## GeSnO4 (Cmmm): choosing the biaxial strain in the (001) plane to obtain a given density

We seek the biaxial strain in the (001) plane at which GeSnO4 (Cmmm) attains a density of 6.382 g/cm³, within 0.010 g/cm³, using PBEsol calculations in GPAW. Calculations are, however, available only at 0, +1, +2 and +3 %, so the answer must be drawn from these settings alone.

We begin at 0 %, which gives 6.557 g/cm³. It is known that stretching a crystal usually lowers its density. As the result obtained so far is too high, the search moves accordingly to +2 %, where the value is 6.384 g/cm³. This falls within the tolerance, and the search concludes after two runs.